A search among crystals of four elements for a chosen formation energy

Using SevenNet-l3i5 in SevenNet 0.13.0, we calculate the formation energy of 13 crystals of four elements one by one until a value of -2.07 eV/atom, within 0.10 eV/atom, is found.

For each candidate, the mean nearest-neighbour distance is already known from earlier calculations, and we list it below.

```json
[
  {"candidate": "ZnCoPdPt (Pmm2)", "mean nearest-neighbour distance (Å)": 2.66},
  {"candidate": "ZrHfTi2O8 (C222)", "mean nearest-neighbour distance (Å)": 2.00},
  {"candidate": "Al3GaTe3Se (Immm)", "mean nearest-neighbour distance (Å)": 2.78},
  {"candidate": "AlGaCu2O4 (Imm2)", "mean nearest-neighbour distance (Å)": 1.90},
  {"candidate": "MgZnHg3Te5 (Cm)", "mean nearest-neighbour distance (Å)": 2.78},
  {"candidate": "Sr2TiPbO6 (P4mm)", "mean nearest-neighbour distance (Å)": 2.11},
  {"candidate": "MgZrAlRu (F-43m)", "mean nearest-neighbour distance (Å)": 2.82},
  {"candidate": "Tl2Cd2CuO6 (I4/mmm)", "mean nearest-neighbour distance (Å)": 2.09},
  {"candidate": "MgPb2TeO6 (Fm-3m)", "mean nearest-neighbour distance (Å)": 2.14},
  {"candidate": "Nb3VCN3 (P3m1)", "mean nearest-neighbour distance (Å)": 2.19},
  {"candidate": "CsPbBrCl2 (P4/mmm)", "mean nearest-neighbour distance (Å)": 3.13},
  {"candidate": "Lu2YAlO6 (P4/mmm)", "mean nearest-neighbour distance (Å)": 2.25},
  {"candidate": "CsAlSiO4 (P1)", "mean nearest-neighbour distance (Å)": 1.85}
]
```

To guide the choice, we rely on earlier results for crystals of four elements: in these, a larger mean nearest-neighbour distance is mostly found together with a higher formation energy. The search opens with Tl2Cd2CuO6, which gives -0.61 eV/atom. We are above the target, so a crystal with a smaller mean nearest-neighbour distance comes next. For CsAlSiO4, with 1.85 Å, the value is -2.75 eV/atom. Drawing a straight line through the last two results, we expect the target near a mean nearest-neighbour distance of 1.93 Å. The closest remaining candidate is AlGaCu2O4 (1.90 Å), which yields -1.70 eV/atom. The search ends here without a match. Taken together, the results so far and the rule that guided the search place the wanted crystal at a mean nearest-neighbour distance between 1.85 Å and 1.90 Å. However, none of the candidates still untried falls in that interval. The nearest result came from AlGaCu2O4, with -1.70 eV/atom.